# Search over shear strain between [1-100] and [0001] for a target minimum direct gap in Se (P3_221)

Calculations with PBE+D3(BJ) in Quantum ESPRESSO serve to locate the shear strain between [1-100] and [0001] at which Se (P3_221) reaches a minimum direct gap of 0.428 eV, within 0.005 eV. The available settings were limited to 0, +2.25, +4.5 and +6.75 %.

The first run, at 0 %, gives 0.508 eV.

With the first setting already at the limit of the range and its result too high, every remaining candidate lies on one side. Next in line is +4.5 %, with a result of 0.427 eV.

Here the target of 0.428 eV is met within the tolerance, after two runs in total.

Interpolation between the runs puts the setting for exactly 0.428 eV at about +4.44 %.